The volume per atom of Si3GeO8 (C2/m) is to be brought to 8.55 Å³, within 0.01 Å³, by adjusting the pressure. Each run is a rigid-ion Morse calculation in LAMMPS. The available runs are limited to the settings 0, 2, 4 and 6 GPa.

The initial run is made at 0 GPa and gives 8.61 Å³.

The last value was too high, and pressure lowers the volume per atom. Accordingly, 4 GPa is tried next and yields 8.50 Å³.

Drawing a straight line through the two latest results gives roughly 2.2 GPa. The run is made at 2 GPa, the nearest available, and returns 8.55 Å³.

The result meets the target within the tolerance, and the search stops here, after three runs.